The aim is to find the pressure at which the lattice parameter a of Ba2FePbO6 (Fm-3m) reaches 8.03 Å, to within 0.01 Å. Calculations with r2SCAN in the unnamed code are used for this. The choice of setting is confined to 0, 3, 6, 9 and 12 GPa.

The search starts at 0 GPa, which gives 8.22 Å. Current value: too high. As pressure usually shortens the lattice parameters, the search turns to 3 GPa, which returns 8.16 Å. A straight line through the last two runs reaches the target at about 9.5 GPa. The nearest available setting is 9 GPa, which gives 8.06 Å. The straight line through the two most recent runs meets the target at about 10.8 GPa. At 12 GPa, the nearest setting, the result is 8.02 Å. The result is close enough to the target, and no further runs are needed.

The table below gives every run, in chronological order.

```
pressure (GPa)  a (Å)
0                8.22
3                8.16
9                8.06
12               8.02
```